The aim here is to find the biaxial strain in the (010) plane at which SrNb2C2 (P2/m) has a density of states near the Fermi level of 0.461 states/eV per atom, to within 0.008 states/eV per atom. The runs were done with BLYP in SIESTA. Calculations are available only at the following settings: -2, -1, 0, +1 and +2 %.

The search begins at 0 %, which gives 0.520 states/eV per atom. Too high so far, and one point is not enough to choose a direction. The second run, at +1 %, gives 0.570 states/eV per atom. A straight line through the last two runs reaches the target at about −1.2 %. The nearest available setting is −1 %, which gives 0.483 states/eV per atom. The direction was right, but the step fell short. The next run, at −2 %, gives 0.459 states/eV per atom. The search is finished: the result lies within the tolerance, reached in four runs. Interpolation between the runs gives about −1.92 % as the setting for exactly 0.461 states/eV per atom.

All runs mentioned so far are collected in the following table, in the order they were carried out.

| strain (%) | DOS within 0.2 eV of the Fermi level (states/eV per atom) |
|---|---|
| 0 | 0.520 |
| 1 | 0.570 |
| −1 | 0.483 |
| −2 | 0.459 |